## Finding the strain along [11-20] under uniaxial stress that gives ZnTe (wurtzite) a chosen band gap

In this example we want to find the strain along [11-20] under uniaxial stress at which the band gap of ZnTe (wurtzite) comes to 2.46 eV, within 0.01 eV. We answer this with calculations using rMGGAC in VASP 6.6.1. The structures used here were not relaxed with the same method but had been relaxed beforehand with HSE06. Only -2, -1, 0, +1 and +2 % are available as settings for the runs, and any answer must be chosen from among them.

We begin with a first run at +2 %, which gives 2.38 eV. Since the first run sat at the edge of the available settings and its value was too low, all remaining candidates lie on one side. Of these, 0 % comes next, and it gives 2.55 eV. If we draw a straight line through the two most recent results, it meets the target near +1.1 %. We therefore run at +1 %, the closest available setting, and get 2.47 eV. This is close enough to 2.46 eV to count as a match, so no further runs are needed. In total we made three runs.